The target is a lattice parameter a of 7.062 Å for K2PdBr4 (P4/mmm), with a tolerance of 0.020 Å. We vary the share of Br replaced by Cl and calculate each setting with PET-MAD-S 1.6 in UPET. For this question the available settings are 0, 25, 75 and 100 %. Intermediate values cannot be run.

At 75 %, the first calculation gives 7.160 Å.
This is too high, and one run does not tell us which way to go, so a second run is made at 0 %. It gives 7.418 Å.
That took us further from the target, so the next run is at 100 % instead, giving 7.061 Å.
Since this is within the tolerance, we stop here.